A search over films that contain manganese for a given maximum atomic spin moment

Which of 14 films that contain manganese has a maximum atomic spin moment of 3.314 μB, within 0.080 μB? The maximum atomic spin moment is calculated for one candidate at a time, with PBE in CP2K.

Values of the density of states near the Fermi level from earlier calculations are available for all candidates and are listed below.

| candidate | crystal structure | film | DOS within 0.2 eV of the Fermi level (states/eV per atom) |
|---|---|---|---|
| Mn4Al2SbAs(100) | – | 10 Å, As at the surface | 0.6 |
| MnCoB2(100) | Pmn2_1 | 6.0 Å | 0.5 |
| MnPtSb(110) | – | 11 Å, Mn at the surface | 0.4 |
| Mn2CdO3(001) | – | 7 Å, Mn at the surface | 0.1 |
| NbMnGe2Sn2(100) | – | 8 Å, Sn at the surface | 0.7 |
| MnO(110) | rock salt | 7.9 Å | 0.4 |
| MnP(100) | Pnma | 7.8 Å | 0.7 |
| MnNi3(111) | Cu3Au type | 8.2 Å | 0.9 |
| Mg2MnAu(0001) | – | 8 Å, Mn at the surface | 0.5 |
| NbMnAs2(10-10) | – | 9 Å, As at the surface | 0.7 |
| KMnP(100) | P4/nmm | 7.6 Å | 0.6 |
| MnRuP2(010) | Pmc2_1 | 6.1 Å | 0.8 |
| Mn3Fe3Pt2(111) | – | 9 Å, Mn at the surface | 1.0 |
| Mn3Pt5Re2Sb5(110) | – | 11 Å, Re at the surface | 0.5 |

Since earlier results for films that contain manganese show that a higher density of states near the Fermi level mostly comes with a smaller maximum atomic spin moment, the candidates are chosen with this in mind.

1. Starting with MnO(110), the maximum atomic spin moment is found to be 4.952 μB.
2. Since the value lies above the target, MnRuP2(010) follows, with its higher density of states near the Fermi level of 0.8 states/eV per atom. It yields 1.702 μB.
3. The result falls short of the target. The next candidate therefore has a lower density of states near the Fermi level: MnCoB2(100) (0.5 states/eV per atom), which gives 3.260 μB.

With this value the target of 3.314 μB is met within the tolerance, and this crystal is taken as the one sought.